Using HISS in the unnamed plane-wave code, we look through 11 point defects in crystals that contain oxygen one by one for a change in volume per atom of 1.31 %, within 0.20 %. The distance to the site's neighbours of each candidate is already known from earlier calculations and is listed below.

```
candidate  crystal structure                      defect  mean distance to neighbours (Å)
Mg2BiAsO6               Cmcm   S-doped, cell of 40 atoms                            2.464
ZnAl2O4               spinel  Ga-doped, cell of 56 atoms                            1.964
IrO2                  rutile                    12.5% Se                            1.823
Ti2O3                   R-3c                     16.7% F                            2.267
NbO                    Pm-3m                     16.7% W                            2.053
CaTiGeO5                C2/c   P-doped, cell of 32 atoms                            2.154
NbAlO4                  C2/m                      25% Ga                            1.962
Bi2SeO2               I4/mmm  Sb-doped, cell of 45 atoms                            2.076
In2CdO4               spinel                      25% Ga                            2.027
SrCuO2                P4/mmm                    12.5% Al                            1.819
Ba2LaRuO6                P-1   F-doped, cell of 40 atoms                            2.132
```

Among point defects in crystals that contain oxygen, a larger distance to the site's neighbours has mostly gone with a larger change in volume per atom in earlier results. We use this to choose the next candidate. Starting with P-doped CaTiGeO5, the result is 4.35 %. The result is too high. Choosing a smaller distance to the site's neighbours, we take NbAlO4 with 25% Ga, whose distance to the site's neighbours is 1.962 Å, and get 1.44 %. That matches the target of 1.31 %, and the search stops after two runs.